Target: an effective electron mass of 0.60 mₑ, within 0.01 mₑ. Candidates: 11 single layers. Method: AM05 in SIESTA 5.4.2, one crystal per run.

From earlier calculations, the band gap of each candidate is already known:

| candidate | band gap (eV) |
|---|---|
| AgBiP2Se6 | 1.362 |
| LiSbBr4 | 2.031 |
| CuSbBr4 | 0.530 |
| AgBiAs2Se6 | 0.546 |
| ZnCd3Br8 | 3.629 |
| NaSbBr4 | 1.984 |
| ZnCd3F8 | 4.021 |
| NbSI2 | 0.491 |
| ZnCd3Cl8 | 4.303 |
| HfSn2S6 | 0.839 |
| AgSbBr4 | 1.322 |

We rely on a trend seen earlier for single layers: where the band gap is larger, the effective electron mass is mostly larger as well. This helps decide which candidate comes next.

Starting with NaSbBr4, we obtain 0.52 mₑ. That is below the target, so the next candidate should have a larger band gap: LiSbBr4, whose band gap is 2.031 eV. It gives 0.42 mₑ. LiSbBr4 did not follow the rule of thumb and moved the result away from the target. We continue, keeping in mind that band gap is not the whole story. To bring the value up toward the target, we try a larger band gap. ZnCd3F8, at 4.021 eV, gives 0.60 mₑ. That meets the requirement, and this crystal is the one the search was after. The search took three runs.